Question: what pressure gives MgGeAs2 (I-42d) a lattice parameter c of 10.93 Å, within 0.02 Å? Runs at several settings with MS-PBEl in VASP answer it. Possible runs are restricted to the settings 0, 1.5, 3 and 4.5 GPa.

Starting at 0 GPa, the value comes out as 11.18 Å.

So far the result is too high. From physics we know that pressure usually shortens the lattice parameters. Following that, the next run is at 3 GPa, which gives 10.94 Å.

That is close enough to the target 10.93 Å, and the search ends after two runs.